For MoSiGe (I4mm), I'm looking for the biaxial strain in the (001) plane that gives an in-plane stress of -6.866 GPa ± 1.000 GPa, using PBEsol in VASP 6.6.1. The runs are limited to the following settings: -3, -1.5, +1.5 and +3 %.

Starting point +3 %, result 11.883 GPa.

More stretching needs more tensile stress. Given that the value is too high, -1.5 % is the sensible next setting, and it gives -7.142 GPa.

That is within the tolerance, so the search stops here.